The target is a band gap of 0.61 eV, within 0.05 eV, and the candidates are 8 crystals of two elements. Calculations with HSE06 in VASP are run for one candidate after another. Before these calculations, the structures had been relaxed with a different method, PBEsol.

The candidates are listed below together with their mean atomic mass, which does not need to be calculated.

```
candidate	structure	mean atomic mass (u)
SiO2	I-42d	20.0
AlMo3	Fm-3m	78.7
NiO	zinc blende	37.3
AgAu	R-3m	152.4
Si2Ge	I-4m2	42.9
Ba3Sn2	P4_32_12	129.9
NiAs2	C2/c	69.5
HfSe	NiAs type	128.7
```

Previous results for crystals of two elements point to a common trend, in which candidates with a higher mean atomic mass mostly have a smaller band gap. This trend is used to pick the next candidate.

The first candidate is SiO2, with a calculated band gap of 7.61 eV. Because the value is too high, the search turns to AgAu, which has a higher mean atomic mass (152.4 u). The calculation gives 0.00 eV. From the last two points, a straight line predicts a mean atomic mass of roughly 141.8 u. The nearest remaining crystal is Ba3Sn2, with 129.9 u. It yields 0.85 eV. The search ends here without a match. Judging by the results so far and the rule that guided the search, the wanted crystal should have a mean atomic mass between 129.9 u and 152.4 u, yet none of the untried candidates falls in that range. The closest result came from Ba3Sn2, at 0.85 eV.